This page tracks a search for the pressure that brings the lattice parameter c of AlFeBi2O6 (C2/m) to 7.55 Å within 0.01 Å, with each run done in VASP at the PBEsol level. Only the settings 0, 2, 4 and 8 GPa are available for runs, so the search is limited to these.

The search begins at 0 GPa, where the value is 7.60 Å. Our current value is too high. Physics points the way here: pressure usually shortens the lattice parameters. Following that, we moved to 4 GPa and obtained 7.55 Å. That does it: 4 GPa gives 7.55 Å, within the tolerance of the target, after two runs altogether.